The question addressed here is at which biaxial strain in the (001) plane the volume per atom of Si3Sn (P-4m2) comes to 24.12 Å³ within 0.05 Å³. Calculations with PBE in GPAW 26.7.0 provide the answer. Runs can be carried out at -1.6, -0.8, 0, +0.8 and +1.6 %, and at no other setting.

At 0 %, the initial run gives 23.89 Å³. It is known that stretching a crystal usually gives it more volume. As the result so far is too low, the search moves to +1.6 %, where the value is 24.35 Å³. A straight line through the last two runs reaches the target at about +0.80 %. The nearest available setting is +0.8 %, which gives 24.12 Å³. This satisfies the tolerance, which concludes the search.